For PtS (P4_2/mmc), I searched for the biaxial strain in the (001) plane that gives a density of 10.19 g/cm³ within 0.02 g/cm³, using r2SCAN in VASP 6.6.1. Only -1.5, -0.75, 0, +0.75 and +1.5 % can be run, and nothing in between.

The initial calculation at 0 % gives 10.10 g/cm³. Current result: too low. Stretching a crystal usually lowers its density, so the correction points one way, and -1.5 % is the next run. It gives 10.28 g/cm³. From a linear estimate the target lies at about -0.75 %, so next is -0.75 %, the closest available. It gives 10.19 g/cm³. That is within the tolerance of the target, so the search stops here after three runs.

Below is the complete record of runs, in chronological order.

```
strain (%),density (g/cm³)
0,10.10
-1.5,10.28
-0.75,10.19
```